**Searching films that contain gallium for a chosen ionisation energy**

The task is to find, among 14 films that contain gallium, a crystal whose ionisation energy is 4.77 eV, to within 0.10 eV. Each candidate is calculated in turn with PBEsol in VASP 6.6.1.

For each candidate, the band gap is known from earlier calculations:

```
candidate          crystal structure                   film  band gap (eV)
Y2AlGaN4(010)                     Cm                  7.0 Å           1.58
GaBN2(11-20)                    P3m1                  5.7 Å           1.95
AlGaIn2Sb4(11-20)               P3m1                  6.7 Å           0.53
LaGaO3(100)                     Pnma                  8.3 Å           2.66
BaGa2As2(010)                 P2_1/c                  4.9 Å           0.55
Ga2O3(0001)                     R-3c                 13.5 Å           2.78
Ga2CuAgO4(11-20)               P-6m2                  4.5 Å           0.46
La3Ga3S2O7(100)                    –  8 Å, S at the surface           1.75
AlGa2Sb2As(11-20)               P3m1                  4.2 Å           1.32
Ga3AsP2(110)                  Cmc2_1                  7.6 Å           1.59
GaAs(10-10)                 wurtzite                  3.5 Å           1.69
Ga3InAs4(010)                     Cm                  8.2 Å           1.32
Li3Al2GaO6(100)                 C2/m                 13.0 Å           2.46
GaInSbAs(11-20)                 P3m1                  6.5 Å           0.66
```

In earlier results for films that contain gallium, the band gap and the ionisation energy have mostly risen together, so that a larger band gap usually means a higher ionisation energy. We follow this pattern when choosing the next candidate.

Our first choice is Ga3InAs4(010), and its ionisation energy turns out to be 5.16 eV. This is too high, so a crystal with a smaller band gap comes next: GaInSbAs(11-20), with 0.66 eV. It gives 5.05 eV. Too high. Ga2CuAgO4(11-20), with a smaller band gap of 0.46 eV, comes next. It yields 4.75 eV. With this result the search ends: this crystal is the one that was looked for.